### Which of the crystals of space group P4mm meets a target transverse speed of sound

Target: a transverse speed of sound of 1.860 km/s, within 0.070 km/s. Candidates: 12 crystals of space group P4mm. Method: PET-OMat-S in UPET, one candidate per run. The candidates and their known mean atomic masses:

| candidate | mean atomic mass (u) |
|---|---|
| AlRhRuMo | 81.7 |
| NbAlNiCu | 60.5 |
| Ba2TiSnO6 | 53.7 |
| Ti5Al10Mo | 37.8 |
| Al3NiCuRu | 50.7 |
| Ni2Pd2SiGe | 71.8 |
| MnFe2Co5Pt2 | 85.1 |
| ZrInCoAu | 115.5 |
| Al2CoNi2Pt | 70.9 |
| CoNi2PtSi8 | 49.7 |
| Ta3V3N4 | 75.2 |
| Ti2ZnPd | 66.9 |

Earlier results for crystals of space group P4mm show that a higher mean atomic mass mostly goes with a lower transverse speed of sound. This guides the choice.

1. The first run, on NbAlNiCu, yields 3.019 km/s.
2. Above the target. Next is MnFe2Co5Pt2, whose mean atomic mass is higher at 85.1 u, giving 2.601 km/s.
3. This is too high, so the next candidate has a higher mean atomic mass: ZrInCoAu, at 115.5 u. It gives 1.321 km/s.

The search closes here. From the results and the rule used to pick candidates, the wanted mean atomic mass lies between 85.1 u and 115.5 u, and none of the untried crystals has a value in that range. Closest so far: ZrInCoAu, with 1.321 km/s.